I searched for the biaxial strain in the (0001) plane at which the effective hole mass of Cd2GeSnO6 (R3) is 1.996 mₑ, give or take 0.020 mₑ, using PBE+D3+SOC in SIESTA. For the geometries, I used structures relaxed with PBE. Keep in mind that the calculations can only be done at -1, -0.5, 0, +0.5 and +1 %.

At 0 %, the first result was 2.064 mₑ. The value was above the target, so I added a run at +1 % to see the direction. That gave 2.213 mₑ.

Drawing a straight line through the last two results puts the target near -0.46 %, so I went to the closest setting, -0.5 %, and got 1.992 mₑ. This lands close enough to the target of 1.996 mₑ, and the search ended after three runs.